Finding the biaxial strain in the (0001) plane that gives Al2Se3 (R3) a target minimum direct gap

Target: a minimum direct gap of 2.672 eV ± 0.010 eV for Al2Se3 (R3). The setting varied is biaxial strain in the (0001) plane, and each run is a PBE0@PBE calculation in GPAW 26.7.0. Structures were taken as relaxed with r2SCAN prior to the calculations reported here. The available settings are limited to 0, +0.75, +1.5 and +2.25 %.

At 0 %, the starting point, the result is 2.745 eV. The first run used a setting at one end of the available range, and its value was too high. Only settings on one side therefore remain, and the next is +0.75 %, which gives 2.679 eV. This meets the target within the tolerance, and the search finished after two runs.